**Which of the tin-doped crystals has the wanted substitution energy**

Goal: among 11 tin-doped crystals, find one whose substitution energy is 1.155 eV within 0.200 eV. Calculations use PET-OMat-S in UPET 0.3.1, one crystal at a time. The table lists the distance to the site's neighbours of each candidate from earlier calculations.

<table>
<tr><th>candidate</th><th>crystal structure</th><th>defect</th><th>mean distance to neighbours (Å)</th></tr>
<tr><td>YF3</td><td>ReO3 type</td><td>Sn-doped, cell of 32 atoms</td><td>2.182</td></tr>
<tr><td>Ga2InBiAs2</td><td>P3m1</td><td>Sn-doped, cell of 24 atoms</td><td>2.790</td></tr>
<tr><td>Al2Fe</td><td>I4/mmm</td><td>Sn-doped, cell of 27 atoms</td><td>2.792</td></tr>
<tr><td>Sc2AlGaO6</td><td>R3</td><td>Sn-doped, cell of 40 atoms</td><td>2.093</td></tr>
<tr><td>Al3GaInAs5</td><td>R3m</td><td>Sn-doped, cell of 40 atoms</td><td>2.632</td></tr>
<tr><td>Ti2Nb2CN3</td><td>Pmmm</td><td>Sn-doped, cell of 32 atoms</td><td>2.205</td></tr>
<tr><td>FeGe2</td><td>I4/mcm</td><td>Sn-doped, cell of 24 atoms</td><td>2.974</td></tr>
<tr><td>Sr3SiO</td><td>Pnma</td><td>Sn-doped, cell of 40 atoms</td><td>3.475</td></tr>
<tr><td>Al6CoRh</td><td>P-6m2</td><td>Sn-doped, cell of 32 atoms</td><td>2.564</td></tr>
<tr><td>Ga4In2As3P3</td><td>P3m1</td><td>Sn-doped, cell of 36 atoms</td><td>2.614</td></tr>
<tr><td>WSi2</td><td>I4/mmm</td><td>Sn-doped, cell of 27 atoms</td><td>2.717</td></tr>
</table>

In tin-doped crystals, a lower substitution energy mostly goes with a larger distance to the site's neighbours, according to earlier results. This guides the search.

The search begins with Sn-doped YF3. The result is 7.772 eV. Too high. Next is Sn-doped FeGe2, whose distance to the site's neighbours is larger, at 2.974 Å. The result is 0.388 eV. A line through the last two points suggests a distance to the site's neighbours of roughly 2.892 Å. Among those left, Sn-doped Al2Fe is closest at 2.792 Å and gives 1.737 eV. Across three runs, the search did not reach its goal. The data and the guiding rule place the wanted distance to the site's neighbours between 2.792 Å and 2.974 Å. There is no untried candidate in that interval. The nearest value was 1.737 eV, for Sn-doped Al2Fe.